Suppose we need HfWN2 (P-6) with a density of 14.64 g/cm³, within 0.03 g/cm³. Which biaxial strain in the (10-10) plane achieves this? Calculations with LDA in SIESTA will tell. Calculations are available only at the following settings: -1.6, -0.8, 0, +0.8 and +1.6 %.

The first run, at -1.6 %, gives 14.80 g/cm³.

The value so far is too high. Because stretching a crystal usually lowers its density, the next setting should lie on the side this indicates, so we try -0.8 %. It gives 14.66 g/cm³. We have reached the target of 14.64 g/cm³ within the tolerance, so we stop.